Which of 13 crystals that contain gallium has a net spin moment per atom of 0.92 μB, within 0.06 μB? This is found by calculations with r2SCAN in VASP, one candidate at a time. Before these calculations, the structures had been relaxed with PBE.

Values of density of states near the Fermi level from earlier calculations are available for all candidates. They are shown here.

| candidate | DOS within 0.2 eV of the Fermi level (states/eV per atom) |
|---|---|
| VGaGeC (P3m1) | 0.4 |
| GaCuO2 (P3m1) | 0.3 |
| MnGaNiPt (F-43m) | 0.6 |
| Mn2Al4GaNi (Pmmm) | 0.4 |
| Cr2GaCo (Heusler) | 1.1 |
| LaNdCrGa6 (F-43m) | 0.7 |
| NdGaGe (P-6m2) | 1.1 |
| Mn3GaC (Pm-3m) | 0.6 |
| MnGaGe (P4/nmm) | 0.5 |
| DyGa2 (P6/mmm) | 1.2 |
| Mn3Ga (P6_3/mmc) | 0.9 |
| Mn6GaInC2 (P4/mmm) | 0.5 |
| Ga2FeCo (Pmc2_1) | 0.5 |

Among crystals that contain gallium, a higher density of states near the Fermi level has mostly been found together with a larger net spin moment per atom. The choice of candidates is guided by this. A first calculation is made for Mn2Al4GaNi. It gives 0.71 μB. This is too low. So a crystal with a higher density of states near the Fermi level is taken next: MnGaGe, with 0.5 states/eV per atom. It gives 0.94 μB. The crystal sought has therefore been found.